Among 16 crystals that contain copper, we look for a minimum optical phonon frequency of 54.3 cm⁻¹, within 2.0 cm⁻¹. The minimum optical phonon frequency of each candidate is calculated in turn, with PET-OMAD-S in UPET. From earlier calculations we already know the bulk modulus of every candidate. These values are collected in the following table.

```
candidate,structure,bulk modulus (GPa)
Cu2HgSiS4,I-42m,81.0
CuPN2,I-42d,218.0
Al6CuAg,P4/mmm,88.4
AlCuTe2,R-3m,75.4
Cs2Cu2Br3Cl3,Fmm2,15.9
Cu2As,P4/nmm,115.9
GaCu2BTe4,I-4,63.7
Nb3Cu2TeS6,Amm2,85.0
CuBSe2,P3m1,85.9
AlCuRh2,P4/mmm,199.5
CuAu3Sn2,Immm,101.7
InCuAg2,P3m1,99.4
LiCu2,CdI2 type,85.5
Cu2HgSnSeS3,Cm,67.7
Cu6AsP,P4/mmm,137.0
CuSbN2,I-42d,134.6
```

Earlier results for crystals that contain copper suggest a trend: a higher bulk modulus usually comes with a higher minimum optical phonon frequency. The choice of candidates follows this trend.

Our first calculation is for Cu6AsP, with a result of 83.0 cm⁻¹. Too high. We therefore choose Cu2HgSiS4, with a lower bulk modulus of 81.0 GPa, and obtain 42.9 cm⁻¹. From the last two results, a straight line suggests a bulk modulus of roughly 96.9 GPa. Among the candidates still open, InCuAg2 is closest with 99.4 GPa. It gives 53.5 cm⁻¹. So this crystal fits the target within the tolerance, and we stop here.